**Finding the biaxial strain in the (0001) plane that gives ZnO (wurtzite) a chosen volume per atom**

For ZnO (wurtzite), the task is to find the biaxial strain in the (0001) plane at which the volume per atom equals 11.676 Å³ to within 0.009 Å³. The runs below are PBEsol calculations done in Quantum ESPRESSO. The set of allowed settings is limited to -1.5, -1, -0.5 and 0 %.

We start at 0 %. This gives 11.791 Å³. To correct a value that is too high, we use the fact that stretching a crystal usually gives it more volume. This leads to −1 %, and the run gives 11.673 Å³. That is close enough to 11.676 Å³, and no further runs are needed.